Using PBE in GPAW 26.7.0, we look for the pressure at which Ni3PdSi2 (P-3m1) has a density of 8.100 g/cm³, give or take 0.010 g/cm³. Calculations are only available at the following settings: 0, 1.5, 3, 4.5 and 6 GPa.

To begin with, we calculate at 0 GPa and get 7.851 g/cm³.

So far the result is too low. We know that pressure raises the density, and that points the search toward 1.5 GPa. The run with 1.5 GPa gave 7.915 g/cm³.

From a straight line through the two latest points, the target should lie near 5.8 GPa. At 6 GPa, the nearest available setting, we get 8.093 g/cm³.

That is inside the tolerance for a target of 8.100 g/cm³, so we stop after three runs.